### Tuning the volume per atom of SrMnO3 (P6_3/mmc) through the share of Sr replaced by Ba

The target for SrMnO3 (P6_3/mmc) is a volume per atom of 13.447 Å³, within 0.060 Å³. The setting to find is the share of Sr replaced by Ba, and SevenNet-l3i5 calculations in SevenNet are used for it. The available settings are 0, 25, 50, 75 and 100 %, and no others.

The first run, at 50 %, gives 12.947 Å³.

That is too low. One run alone does not tell which way to go, so the next is at 25 %. It gives 12.641 Å³.

A linear estimate from the last two points puts the target near 91 %. We run the closest available setting, 100 %, and get 13.465 Å³.

Close enough to the target of 13.447 Å³. The search ends after three runs.

All runs described above, in the order they were made:

```
share replaced (%)  volume per atom (Å³)
50                                12.947
25                                12.641
100                               13.465
```